A screen of crystals of space group P-6m2 by density

This page records a search among 12 crystals of space group P-6m2 for a density of 3.663 g/cm³ (tolerance 0.100 g/cm³). Each candidate was calculated individually with PBE as implemented in VASP.

The table below lists the mean atomic mass of each candidate, which is already known.

```
candidate,mean atomic mass (u)
SrFeO4,34.58
SrPrI,118.48
Zr2H3,37.09
Si2Ge3,54.81
Tl8H,181.78
NaHf3NbBi3,159.79
Zn,65.38
Ga2BSb3,85.92
NaCuH2,22.14
Be2Se3,50.99
ScSn3Se,96.01
MoSi7,36.57
```

Among crystals of space group P-6m2, a higher mean atomic mass has in earlier results mostly gone together with a higher density, and the search makes use of this.

Starting with SrPrI, the result is 4.773 g/cm³. The value lies above the target. ScSn3Se, whose mean atomic mass is lower at 96.01 u, is therefore calculated next and gives 5.997 g/cm³. Contrary to the rule of thumb, the result for ScSn3Se moved away from the target, so the mean atomic mass is evidently not the only factor. The search continues. The next candidate is SrFeO4, selected for its lower mean atomic mass of 34.58 u, since the previous value was too high. Its result is 4.891 g/cm³. To lower the result, a candidate with a lower mean atomic mass is needed. NaCuH2, at 22.14 u, gives 3.672 g/cm³. This is the crystal that was looked for, and the search concludes after four runs.